### Finding the biaxial strain in the (100) plane that gives SiGe2SnO8 (Imm2) a chosen band gap

The target is a band gap of 2.00 eV for SiGe2SnO8 (Imm2), within 0.04 eV, and the variable to adjust is the biaxial strain in the (100) plane. Each run was a calculation with PBEsol in GPAW. In practice, runs were possible at the following settings and no others: -1.5, 0, +1.5 and +3 %.

I started at 0 %, which gives 1.71 eV. This is too low, and one run does not show which way to go, so a second run was made at +1.5 %. It gives 1.43 eV. The last two runs, joined by a straight line, point to about -1.6 %. At -1.5 %, the closest setting to that, the value is 1.98 eV. This is within the tolerance, so the search ended here.